### Choosing the thickness of a film with (111) faces at which Fe (bcc) attains a required net spin moment per atom

This section looks for the thickness of a film with (111) faces at which the net spin moment per atom of Fe (bcc) comes to 2.429 μB (to within 0.020 μB). The calculations use PBEsol in Quantum ESPRESSO. Runs are possible at 4.9, 8.1, 11.3 and 14.6 Å and at no other settings.

We begin at 14.6 Å, which gives 2.283 μB. With the first run already at an end of the range and its value too low, there was just one direction left to go. Moving that way to 8.1 Å gave 2.435 μB. That is close enough to the target to count, and the search ends here.